The question was which of 9 crystals of space group P4/mmm that contain rhodium would reach a density of states near the Fermi level of 1.7 states/eV per atom, to within 0.1 states/eV per atom. To answer it, the density of states near the Fermi level was calculated for one candidate after another with r2SCAN, using VASP 6.6.1.

The table below gives the mean atomic mass of every candidate, which was known before the search.

| candidate | mean atomic mass (u) |
|---|---|
| Al2Rh | 52.29 |
| In6Rh | 113.12 |
| Al3Ni2Rh | 50.21 |
| PtRhW6 | 175.13 |
| Pt5Rh | 179.72 |
| TaRh6W | 122.78 |
| Co2RhW | 101.15 |
| NbRh | 97.91 |
| TaCo2Rh | 100.43 |

The choice was guided by earlier results for crystals of space group P4/mmm that contain rhodium, in which a higher mean atomic mass was mostly found together with a higher density of states near the Fermi level.

The search began with TaCo2Rh. Its density of states near the Fermi level came out as 0.7 states/eV per atom. Since the result was below the target, I moved to a higher mean atomic mass and took Pt5Rh (179.72 u). This gave 1.7 states/eV per atom. Since this was close enough to 1.7 states/eV per atom, this crystal was the one looked for and the search ended after two runs.